At which biaxial strain in the (110) plane does BaZrO3 (cubic perovskite) have a volume per atom of 14.761 Å³, within 0.030 Å³? The calculations below, done with rigid-ion Morse in LAMMPS, answer this. The setup allows runs at -1.6, -0.8, 0, +0.8 and +1.6 % and at no other settings.

At +1.6 %, the first run gives 15.081 Å³. The value so far is too high. Since stretching a crystal usually gives it more volume, the next run was +0.8 %, which gave 14.929 Å³. A linear estimate through the last two runs gives about -0.08 %. 0 % is the nearest setting there, with 14.778 Å³. The result is within the tolerance. The search is finished after three runs.